# The strain normal to the plane of NiO2 (P-3m1) as a function of biaxial strain in the (0001) plane

The aim is to find the biaxial strain in the (0001) plane that brings the strain normal to the plane of NiO2 (P-3m1) to 0.4 %, to within 0.1 %. Calculations use PBE+D3(BJ) in GPAW. Runs can only be done at -1, -0.5, +0.5 and +1 %.

Starting at -1 %, the calculation yields 1.0 %.

The value so far is too high. Since a crystal that is stretched in a plane usually gets thinner across it, the next run uses -0.5 %, which gives 0.5 %. The target of 0.4 % is thus met within the tolerance after two runs.